The aim is to find, among 12 crystals that contain nickel, one with a mean nearest-neighbour distance of 2.136 Å to within 0.030 Å. I compute the mean nearest-neighbour distance for one candidate at a time using CHGNet 0.3.0 in the chgnet package. Below, the candidates are listed with their mean atomic mass, which is already known.

<table>
<tr><th>candidate</th><th>structure</th><th>mean atomic mass (u)</th></tr>
<tr><td>NiCu</td><td>C2/m</td><td>61</td></tr>
<tr><td>BaNi2As2</td><td>C2/m</td><td>81</td></tr>
<tr><td>In6Ni5Ag</td><td>Pmmm</td><td>91</td></tr>
<tr><td>ZnCdNi4O8</td><td>I-4m2</td><td>39</td></tr>
<tr><td>Cs2NiF6</td><td>Fm-3m</td><td>49</td></tr>
<tr><td>Ni3Ge</td><td>Cu3Au type</td><td>62</td></tr>
<tr><td>La2NiSnO6</td><td>P4/mmm</td><td>55</td></tr>
<tr><td>In2Ni3Bi2</td><td>C2/m</td><td>118</td></tr>
<tr><td>La4Ni3O8</td><td>I4/mmm</td><td>57</td></tr>
<tr><td>Ni4B3</td><td>C2/c</td><td>38</td></tr>
<tr><td>MnInNi2</td><td>Heusler</td><td>72</td></tr>
<tr><td>Ni3Pd</td><td>Cu3Au type</td><td>71</td></tr>
</table>

I guide the selection by a trend seen in earlier results for crystals that contain nickel: a higher mean atomic mass mostly comes with a larger mean nearest-neighbour distance.

A first calculation for In2Ni3Bi2 yields 2.647 Å.

Since the value is too high, the next candidate should have a lower mean atomic mass. I take MnInNi2 (72 u), which yields 2.621 Å.

The result exceeds the target. I therefore choose Ni4B3, whose mean atomic mass is lower at 38 u, and obtain 1.967 Å.

The last two results, joined by a straight line, place the target at a mean atomic mass of roughly 47 u. I take Cs2NiF6, whose mean atomic mass of 49 u is closest, and obtain 2.122 Å.

I therefore take this crystal as the one I was looking for, since its result meets the target within the tolerance. In total I made four runs.